Searching among crystals of three elements for a chosen formation energy

Calculations with r2SCAN in the unnamed plane-wave code, made one candidate at a time, are used to find which of 15 crystals of three elements reaches a formation energy of −0.44 eV/atom, within 0.08 eV/atom. The table below gives the mean atomic mass, already known, for each of the candidates.

| candidate | structure | mean atomic mass (u) |
|---|---|---|
| Cd6Se5S | P3m1 | 91.8 |
| TiNbAl2 | I4/mmm | 48.7 |
| TiRuO4 | P-42_1m | 35.5 |
| TiAlAg2 | P4mm | 72.6 |
| Cd2SbCl | R3m | 95.5 |
| TiGeO4 | I-4m2 | 30.7 |
| AgRh2Ru | P3m1 | 103.7 |
| ZrNbC2 | R-3m | 52.0 |
| HfGe3O8 | I4/mmm | 43.7 |
| LiAu2P2 | I4/mmm | 92.6 |
| TiTa2N3 | Amm2 | 75.3 |
| Si2GeN4 | P2_1/m | 26.4 |
| GaInS3 | R3c | 56.1 |
| CaCuSe2 | P4/mmm | 65.4 |
| LiSbO3 | R-3 | 35.3 |

Previous results for crystals of three elements suggest a useful rule: where the mean atomic mass is higher, the formation energy is mostly higher too. The search makes use of this.

The search opens with ZrNbC2, and the result is −0.91 eV/atom.

The last result is too low. Going to a higher mean atomic mass means CaCuSe2, with 65.4 u, and its result is −1.05 eV/atom.

The result for CaCuSe2 is further from the target than before, against the rule of thumb, which means the mean atomic mass does not tell the whole story. The search goes on regardless. To bring the value up, the next choice has a higher mean atomic mass: Cd6Se5S, at 91.8 u, giving −0.77 eV/atom.

To bring the value up, the next choice has a higher mean atomic mass: AgRh2Ru, at 103.7 u, giving 0.22 eV/atom.

A linear estimate from the two latest results places the target at about 95.8 u in mean atomic mass. Cd2SbCl, at 95.5 u, is the closest remaining candidate, giving −0.42 eV/atom.

This is the crystal being sought, so the search ends here.